Using pressure to adjust the lattice parameter c of HgSnTeSe (Ima2)

Calculations with PET-MAD-S 1.6 in UPET are used to answer one question: at which pressure does HgSnTeSe (Ima2) reach a lattice parameter c of 8.0667 Å, within 0.0300 Å? The choice is restricted. Runs are possible at 0, 1.5, 3 and 6 GPa, and not at values in between.

At 6 GPa, the starting point, the value comes out as 7.6679 Å. Here the result is too low. Since pressure usually shortens the lattice parameters, we can tell where to look rather than guess. The next run uses 3 GPa, and it yields 7.8888 Å. From the last two points, a straight line predicts the target at roughly 0.6 GPa. At 0 GPa, the nearest available setting, we get 8.3345 Å. Drawing a straight line through the last two results, we expect the target near 1.8 GPa. We run at 1.5 GPa, the closest setting available, and obtain 8.0649 Å. We are now within the tolerance, and the search is complete.